This search asks which of 17 films with (010) faces that contain selenium reaches a minimum direct gap of 0.93 eV, within 0.06 eV. We use PBEsol in GPAW and calculate one candidate at a time. For each candidate, the mean nearest-neighbour distance is known from previous calculations. These values are collected here.

| candidate | crystal structure | film | mean nearest-neighbour distance (Å) |
|---|---|---|---|
| Hg6Te5Se(010) | Cm | 6.8 Å | 2.7277 |
| Ca2Ge2Te3Se3(010) | Cm | 4.8 Å | 2.6291 |
| Ge3Sn2Te3Se2(010) | Cm | 4.2 Å | 2.7123 |
| BiSbTe2Se(010) | Cm | 4.3 Å | 2.7075 |
| Cd3Te2Se(010) | Imm2 | 20.2 Å | 2.6803 |
| GeSnTeSe(010) | Cm | 6.3 Å | 2.6463 |
| NaLiY2Se4(010) | C2/m | 6.1 Å | 2.7342 |
| Mg2SeS(010) | Pmmn | 21.3 Å | 2.6041 |
| GaCuSeS(010) | Cc | 3.8 Å | 2.2551 |
| RbBSe3(010) | P2_1/c | 6.1 Å | 2.3103 |
| Cd5HgTe3Se3(010) | Cm | 20.0 Å | 2.6566 |
| Ga2Se3(010) | Cc | 5.8 Å | 2.3660 |
| Ga4Se5S(010) | – | 12 Å, S at the surface | 2.3456 |
| Na3AlGeSe(010) | Ima2 | 13.8 Å | 2.7537 |
| Ge3TeSeS(010) | Cm | 9.9 Å | 2.5189 |
| ZnCd3Se3S(010) | Cm | 6.2 Å | 2.4595 |
| AlGaSe3(010) | Cm | 7.6 Å | 2.3832 |

Earlier results for films with (010) faces that contain selenium show that those with a larger mean nearest-neighbour distance mostly have a smaller minimum direct gap. We used this to guide our choice of candidates.

We start with Hg6Te5Se(010). Its minimum direct gap is 0.75 eV.

That is too low. The next candidate should have a smaller mean nearest-neighbour distance, so we choose Cd3Te2Se(010), with 2.6803 Å, and obtain 0.90 eV.

With this result the crystal meets the requirement, and the search stops.